### Which of the crystals of three elements has the wanted band gap

Using HSE06@PBE in GPAW 26.7.0, we calculate the band gap of 11 crystals of three elements one at a time until one lies within 0.10 eV of 0.71 eV. Before the calculations, each structure was relaxed using rev-vdW-DF2.

Below, the candidates are listed with their known mean atomic mass.

| candidate | mean atomic mass (u) |
|---|---|
| CdSnI4 (C2/m) | 123 |
| W2TeSe3 (Pmn2_1) | 122 |
| Ge3Sn5O8 (P4mm) | 59 |
| GeSnSe2 (Cm) | 87 |
| Bi2Te2Se (R3m) | 150 |
| Pb2AsI (Amm2) | 154 |
| LiHO (P4/nmm) | 8 |
| Al2B3N5 (Fmm2) | 16 |
| PbIBr (P3m1) | 138 |
| AlGaO3 (R3m) | 29 |
| Ga2InN3 (P6_3/mcm) | 49 |

Earlier results for crystals of three elements suggest a rule. Those with a higher mean atomic mass mostly show a smaller band gap, and this steers the choice.

The search begins with Pb2AsI, which gives 0.50 eV. We need a higher value and therefore a lower mean atomic mass. The next candidate, Bi2Te2Se (150 u), yields 0.76 eV. The result matches the target of 0.71 eV, so this is the crystal sought. The search ends after two runs.